The target is a band gap of 3.23 eV, within 0.07 eV, among 8 crystals of space group I-4 that contain nitrogen. Each candidate is calculated separately with vdW-DF-C09 in SIESTA 5.4.2. The crystal structures come from an earlier relaxation with PBEsol.

Known values of mean atomic mass for the candidates:

```
candidate,mean atomic mass (u)
Li3AgH8N4,12.05
Si5GeN8,23.22
HfSi5N8,30.78
Li3InH8N4,12.48
Li3TlH8N4,18.08
Mg2SiSnN4,31.43
KLi3H8N4,7.75
ZrSi5N8,24.55
```

The choice is guided by earlier results for crystals of space group I-4 that contain nitrogen: where the mean atomic mass is higher, the band gap is mostly larger as well.

1. For Li3AgH8N4, the first candidate, the band gap is 1.84 eV.
2. That is too low, so a crystal with a higher mean atomic mass comes next: ZrSi5N8, with 24.55 u. It gives 3.26 eV.

The search therefore ends here with the crystal sought.